The aim here is to find the biaxial strain in the (001) plane for which GaP (zinc blende) has a volume per atom of 19.39 Å³, to within 0.03 Å³. Calculations were carried out with VASP at the PBEsol level. Runs are available at -3, -2, -1 and 0 % and at no other settings.

We began at -2 %, which yields 19.62 Å³.

Because stretching a crystal usually gives it more volume, a result that is too high points towards -3 %. The calculation at that setting gives 19.38 Å³.

With the target of 19.39 Å³ now matched within the tolerance, the search ends after two runs.